The density of Ti6AlNi (Pm-3) is to reach 4.691 g/cm³, within 0.007 g/cm³, by a suitable choice of biaxial strain in the (001) plane. Calculations with MEAM in LAMMPS find it. We may compute the crystal at -1, -0.5, 0, +0.5 and +1 % and at no other setting.

Run 1, at 0 %, gives 4.767 g/cm³.

The value is too high. We know that stretching a crystal usually lowers its density, so +0.5 % is the setting to try, and it yields 4.731 g/cm³.

Drawing a straight line through the last two points puts the target near +1.06 %. We run the nearest setting, +1 %, and get 4.695 g/cm³.

This matches 4.691 g/cm³ within the tolerance, which ends the search.